The task was to find the biaxial strain in the (0001) plane that brought the in-plane stress of SiC (P3m1) to 4.1 GPa, within 0.9 GPa. Calculations were done with r2SCAN+D4 in VASP. The available runs covered -1.5, -0.75, +0.75 and +1.5 % and no other settings.

We started at +1.5 %, which gave 8.3 GPa. The value was too high. Since more stretching needs more tensile stress, the next run used -0.75 %, which gave -4.6 GPa. Following a straight line through the previous two runs to about +0.77 %, we ran at the nearest setting, +0.75 %, and obtained 4.3 GPa. The run at +0.75 % gave 4.3 GPa, which met the target of 4.1 GPa, after three runs.